Search for the share of Ag replaced by K that brings the Debye temperature of AgCl (rock salt) to 236.8 K, within 5.0 K, using PBEsol calculations in VASP 6.6.1. Calculations are limited to the settings 0, 25, 50, 75 and 100 %.

The first calculation, at 50 %, comes out at 202.3 K. Too low so far, and one run does not show which way to move. Second run at 75 %: 217.3 K. Still short of the target after the last step, so further in the same direction, to 100 %. Result: 235.6 K. That meets the target of 236.8 K within tolerance. No further runs needed.